# A search among crystals of space group P-43m for a crystal with a given shear modulus

The shear modulus of 12 crystals of space group P-43m is to be calculated with PET-OMAD-S in UPET 0.3.1, one candidate at a time, until one meets 44.35 GPa within 1.00 GPa. The mean nearest-neighbour distance of each candidate is known from earlier calculations and is listed in the following table.

| candidate | mean nearest-neighbour distance (Å) |
|---|---|
| Cu3AgI4 | 2.61 |
| TaCu3S4 | 2.32 |
| SiGe4Pb3 | 2.55 |
| Hg4TeSe3 | 2.69 |
| Si3Ge5 | 2.41 |
| YScGaAu | 2.95 |
| Al4As3N | 2.16 |
| K4TiSe4 | 2.78 |
| Zn4TeSe3 | 2.48 |
| Li3VTe4 | 2.59 |
| Cd4TeSe3 | 2.66 |
| ScB3N4 | 1.69 |

For crystals of space group P-43m, earlier results indicate that the shear modulus is mostly lower where the mean nearest-neighbour distance is larger, and the search made use of this. For the first candidate, TaCu3S4, the calculation gives 24.51 GPa. The result is below the target, so Al4As3N, with a smaller mean nearest-neighbour distance of 2.16 Å, is calculated next and gives 43.92 GPa. That places it within the tolerance, and the search concludes after two runs.